This section asks one question. What biaxial strain in the (0001) plane gives AlBN2 (P3m1) a band gap of 3.86 eV, within 0.03 eV? Runs with PBEsol in VASP 6.6.1 settle it. We can compute results at -2.4, -1.6, -0.8 and 0 %, and at no other setting.

The search begins at -0.8 %, with a result of 3.92 eV. The value is too high. A single run gives no direction, so we try 0 %. The result is 4.04 eV. This moved away from the target. We turn to the other side, at -1.6 %. The result is 3.78 eV. The search stops here with no match. The results for -1.6 % and -0.8 % enclose the target of 3.86 eV, but neither is close enough. Of the two, -0.8 % is closer, with 3.92 eV. A linear estimate puts the target at about -1.14 %.